This entry seeks the biaxial strain in the (0001) plane at which SrCaCd4Sb4 (P-3m1) has a mean nearest-neighbour distance of 2.9614 Å. A deviation of 0.0020 Å is accepted. The runs use PBEsol in Quantum ESPRESSO 7.5. The permitted settings are -1, -0.5, 0, +0.5 and +1 %. Runs at other settings are not possible.

The first run, at 0 %, gives 2.9442 Å. It is known that stretching a crystal usually moves its atoms apart. The value reached so far is too low. The next run therefore uses +1 %. Its result is 2.9604 Å. The tolerance is met. The search is complete after two runs.